### Picking one of the crystals of space group C2/c by its density

The question here is which of 8 crystals of space group C2/c has a density of 6.6 g/cm³, within 0.3 g/cm³, where the density is calculated with revPBE in SIESTA 5.4.2 one candidate at a time. For guidance, the table below gives the known mean atomic mass of each candidate.

| candidate | mean atomic mass (u) |
|---|---|
| CrSeO4 | 32.5 |
| PtRu2 | 132.4 |
| Cu2PbO2 | 73.3 |
| Ag2PbO2 | 91.0 |
| Cr2F5 | 28.4 |
| RhRu2 | 101.7 |
| CaAg2O2 | 57.6 |
| NaBiO2 | 66.0 |

Since earlier results for crystals of space group C2/c show that those with a higher mean atomic mass mostly have a higher density, we let the mean atomic mass guide which candidate comes next.

For RhRu2, the first candidate, the calculation yields 12.0 g/cm³. Because the result is too high, we choose CaAg2O2 next, whose mean atomic mass of 57.6 u is lower. Its value is 5.0 g/cm³. A linear estimate based on the last two results points to a mean atomic mass of about 67.7 u. Among the candidates still open, NaBiO2 (66.0 u) is nearest, giving 6.6 g/cm³. This crystal meets the tolerance, and the search closes after three runs.